**Which of the crystals that contain lanthanum has the formation energy we are after?**

We are looking for a crystal with a formation energy of -3.04 eV/atom, within 0.10 eV/atom, among 13 crystals that contain lanthanum. The formation energy of each candidate is calculated with PBEsol in VASP, one by one.

Previous calculations provide a starting point: the volume per atom of each candidate, shown here.

\begin{tabular}{lrr}
\hline
candidate & structure & volume per atom (Å³) \\
\hline
KLaSb & Imm2 & 34.767 \\
La6MgInC2 & P4/mmm & 27.933 \\
LaPd2P2 & I4/mmm & 17.084 \\
La8Te3SO8 & P4/mmm & 20.971 \\
LaNbPb2O6 & Fm-3m & 15.728 \\
LaGaIn & P-6m2 & 25.714 \\
LaLuSi2O7 & C2 & 13.383 \\
Ba2LaSbO6 & C2/m & 16.010 \\
Li2La2Si2Sn & Cmc2\_1 & 22.048 \\
La2YScO6 & P4/mmm & 14.329 \\
Ba2LaAg5O6 & C2/m & 16.656 \\
LaScB2O6 & R-3 & 11.685 \\
LaLuYScO6 & R3 & 15.588 \\
\hline
\end{tabular}

Earlier results for crystals that contain lanthanum offer a useful guide: those with a larger volume per atom mostly have a higher formation energy as well.

1. The first candidate is LaPd2P2, with a formation energy of -1.08 eV/atom.
2. The result is above the target, so we turn to a crystal with a smaller volume per atom, namely LaScB2O6 (11.685 Å³), which gives -3.13 eV/atom.

That matches the target of -3.04 eV/atom, so this crystal is the one the search was after.